At which pressure does the density of KLaHf2O6 (Amm2) reach 7.695 g/cm³, within 0.020 g/cm³? We answer this with PBEsol calculations in VASP 6.6.1. The choice is limited to 0, 2.5, 5 and 7.5 GPa. A run at a setting in between is not possible.

We begin with 5 GPa and obtain 7.915 g/cm³. With the value too high, and knowing that pressure raises the density, we choose 2.5 GPa. This run gives 7.804 g/cm³. A straight line through the last two runs reaches the target at about 0.0 GPa. The nearest available setting is 0 GPa. It gives 7.686 g/cm³. This meets the target. The search is over after three runs.